Finding the pressure that gives HfWCN (R3m) a chosen volume per atom

Runs with PBE in GPAW 26.7.0 are used to find the pressure that brings the volume per atom of HfWCN (R3m) to 11.06 Å³, within 0.03 Å³. Calculations are available only at 0, 5, 10 and 15 GPa.

At 0 GPa, the first run gives 11.23 Å³.

So far the result is too high, and pressure lowers the volume per atom. The search therefore continues with 10 GPa, giving 10.88 Å³.

A linear estimate from the last two runs puts the target near 4.9 GPa. The closest available setting is 5 GPa, which gives 11.05 Å³.

That lies close enough to the target of 11.06 Å³, and the search stops here.

The following table gives every run in the sequence in which it was carried out.

```
pressure (GPa)  volume per atom (Å³)
0                              11.23
10                             10.88
5                              11.05
```